Which of the 10 crystals that contain tin reaches a minimum direct gap of 3.99 eV, within 0.10 eV? We answer this by calculating candidates one at a time with HSE06 in PySCF 2.15.1. Before these calculations, the structures had already been relaxed with r2SCAN.

The candidates and their known mean atomic mass are listed in the table.

```
candidate          structure  mean atomic mass (u)
CaSnO3      cubic perovskite                 41.36
SnPb2Se3               P-3m1                128.34
Sn4Te2SeS                 Pm                105.13
CdCu2SnTe4             I-42m                108.58
HfSnO4                 P-4m2                 60.20
SiSnPb2P4                I-4                 85.64
HfSnTe2Se2                C2                118.39
SnO2                  rutile                 50.24
SnPb3Te4                Cmmm                156.34
SnS                     Pnma                 75.38
```

Within crystals that contain tin, earlier results link a higher mean atomic mass to a smaller minimum direct gap in most cases. This relation shapes the choice of candidates.

1. We started with SiSnPb2P4, which gives 0.82 eV.
2. That is too low, so the next candidate should have a lower mean atomic mass. We chose SnO2, whose mean atomic mass is 50.24 u, and it gives 2.42 eV.
3. Since the value is too low, we picked CaSnO3, which has a lower mean atomic mass of 41.36 u. The result is 4.04 eV.

This is within the tolerance, so this crystal is the one sought.